Elastic constant C11 among crystals that contain carbon

The question addressed here is which of 16 crystals that contain carbon has an elastic constant C11 of 638.7 GPa, within 20.0 GPa. The elastic constant C11 is calculated for one candidate at a time with LDA in GPAW.

For each candidate the formation energy is known from prior calculations, as set out below.

```
candidate          formation energy (eV/atom)
V2CO (R-3m)                             -1.38
TaMoC2 (P-3m1)                          -0.13
TiSi2C3 (I-4m2)                         -0.08
HfC (zinc blende)                       -0.26
ScB2C2 (P4/mbm)                         -0.45
HfC (rock salt)                         -1.02
Si2GeSnC2 (P3m1)                         0.40
HfTaC2 (P4/mmm)                         -0.87
VC (rock salt)                          -0.52
Ta2NbC3 (P-3m1)                         -0.69
YAg3C (Pm-3m)                            0.51
Sc3InC (Pm-3m)                          -0.77
SiC (zinc blende)                       -0.26
TiC (zinc blende)                       -0.12
TiC (rock salt)                         -0.92
SnC (zinc blende)                        0.76
```

For crystals that contain carbon, the elastic constant C11 has been found in most cases to decrease as the formation energy increases, which informs the selection of the next candidate. Starting with TaMoC2, the calculated elastic constant C11 amounts to 554.9 GPa. Because this value is below the target, the next calculation concerns ScB2C2, whose formation energy is lower, at -0.45 eV/atom. It returns 610.3 GPa. The last two results, taken along a straight line, suggest a formation energy near -0.61 eV/atom. Among those not yet calculated, Ta2NbC3 comes closest at -0.69 eV/atom. Its result is 645.8 GPa. The result matches the target of 638.7 GPa, so this crystal is the one sought, found after three runs.